### Searching crystals that contain boron for a target mean nearest-neighbour distance

To find which of 12 crystals that contain boron reaches a mean nearest-neighbour distance of 2.058 Å within 0.030 Å, the candidates are calculated one after another with VASP at the PBEsol level.

Listed below is the known mean atomic mass of each candidate crystal.

```json
[
  {"candidate": "Fe2CoPtB2 (Cm)", "mean atomic mass (u)": 65},
  {"candidate": "B4AsN3 (P-43m)", "mean atomic mass (u)": 20},
  {"candidate": "AlB2N3 (P3m1)", "mean atomic mass (u)": 15},
  {"candidate": "GaBSb2 (R3m)", "mean atomic mass (u)": 81},
  {"candidate": "In4B4Sb5As3 (Pmm2)", "mean atomic mass (u)": 84},
  {"candidate": "Fe6CoNiB8 (C2)", "mean atomic mass (u)": 34},
  {"candidate": "W3Mo3B2P2 (Amm2)", "mean atomic mass (u)": 92},
  {"candidate": "AlIn2B3N6 (P31m)", "mean atomic mass (u)": 31},
  {"candidate": "AlBPN (I2_12_12_1)", "mean atomic mass (u)": 21},
  {"candidate": "CrB (Cmcm)", "mean atomic mass (u)": 31},
  {"candidate": "LuHf2B6 (R-3m)", "mean atomic mass (u)": 66},
  {"candidate": "LiSiBO4 (I-4)", "mean atomic mass (u)": 16}
]
```

Among crystals that contain boron, earlier results indicate that a higher mean atomic mass mostly goes together with a larger mean nearest-neighbour distance, which served as a guide in selecting the next candidate.

Calculated first, W3Mo3B2P2 has a mean nearest-neighbour distance of 2.257 Å.

The value lies above the target, which points to a candidate whose mean atomic mass is lower. For LuHf2B6, with 66 u, the result is 2.049 Å.

The crystal thus satisfies the requirement, and the search concluded after two runs.